A value of the biaxial strain in the (001) plane is sought for which PaYO4 (I4_1/amd) has a band gap of 4.494 eV, within 0.020 eV. The band gap is calculated with HSE06 using the unnamed plane-wave code. The crystal structures were relaxed beforehand with r2SCAN. Only the settings 0, +1.5, +3 and +4.5 % can be used for runs.

A first calculation is made at +3 %, with the result 4.229 eV. Too low a value is obtained, and with one run alone the direction cannot be judged. A second run at +4.5 % gives 4.072 eV. A linear estimate from the last two results places the target near +0.5 %. The closest setting available is 0 %, which yields 4.493 eV. With this result inside the tolerance, the search is complete after three runs.